Search among 10 films with (001) faces for an electron affinity of 3.54 eV (tolerance 0.06 eV). Each candidate run separately, PBE in GPAW 26.7.0. Relaxation was done separately, with PBEsol. Candidates with their band gap, as calculated before:

\begin{tabular}{lrrr}
\hline
candidate & crystal structure & film & band gap (eV) \\
\hline
Sb2O3(001) & Pccn & 10.8 Å & 1.86 \\
Li3Cu2I5(001) & – & 15 Å, Cu at the surface & 0.43 \\
TaInO4(001) & – & 8 Å, O at the surface & 2.65 \\
LiInO2(001) & I4\_1/amd & 4.6 Å & 0.75 \\
Zn3W3Se4O8(001) & – & 7 Å, Se at the surface & 0.34 \\
Si(001) & diamond & 8.2 Å, H-capped & 1.57 \\
AgCl(001) & rock salt & 10.9 Å & 1.08 \\
RbLiF2(001) & C2/c & 3.9 Å & 5.01 \\
Os3Te2Se4(001) & – & 9 Å, Te at the surface & 0.21 \\
AgAsO2(001) & C2 & 6.3 Å & 2.24 \\
\hline
\end{tabular}

Previous results for films with (001) faces: larger band gap, mostly smaller electron affinity. Used to order the candidates.

1. Began with LiInO2(001), which gives 4.52 eV.
2. Too high, so the search moves to a larger band gap. AgAsO2(001), with 2.24 eV, gives 2.79 eV.
3. Linear estimate puts the band gap at about 1.59 eV, so Si(001) (1.57 eV) is next. It gives 3.54 eV.

This is the crystal sought. Search closed.